The aim is to find the biaxial strain in the (001) plane that gives Ni2Pd2SiGe3 (Pm) a mean nearest-neighbour distance of 2.3931 Å, to within 0.0007 Å. We run calculations with PBE in VASP 6.6.1 to find it. Only the following settings are possible for the runs: -3, -2, -1 and 0 %.

We start at −3 %. The result is 2.3849 Å. The value so far is too low. We know that stretching a crystal usually moves its atoms apart. So the next run used −1 %. It gave 2.3918 Å. The last step went the right way, but not far enough. So we go further, to 0 %. This gives 2.3952 Å. Between −1 % and 0 % there is no other setting. The target of 2.3931 Å lies between their results, but neither is within the tolerance. The closest is −1 %, with 2.3918 Å. A linear estimate gives about −0.6 %.